Using VASP 6.6.1 with PBEsol, runs at several values of the thickness of a film with (100) faces are made until the electron affinity of HfSiO4 (Pmn2_1) is within 0.050 eV of 2.776 eV. Runs are available only at the following settings: 4.5, 6, 7.5 and 8.9 Å.

A first run at 8.9 Å yields 2.561 eV.

The search started at one end of the range of settings. That first value was too low, so the search has to head the other way. Trying 6 Å gives 3.224 eV.

The results at 6 Å and 8.9 Å bracket the target. A run at 7.5 Å, in between, gives 2.797 eV.

That falls within the tolerance, which completes the search in three runs.